To answer at which biaxial strain in the (0001) plane the in-plane stress of Ge3Sn (P6_3mc) reaches 0.6 GPa within 0.1 GPa, runs with r2SCAN in the unnamed code are carried out. Within this work, runs are possible at -1, -0.5, +0.5 and +1 % and at no other settings.

Starting at -0.5 %, the calculation gives -0.7 GPa. It is known that more stretching needs more tensile stress. With the present value too low, the next run therefore uses +1 %, which yields 1.3 GPa. From a straight line through the last two points, about +0.47 % should reach the target. Running at the nearest setting, +0.5 %, gives 0.6 GPa. The tolerance is satisfied at this point, which concludes the search.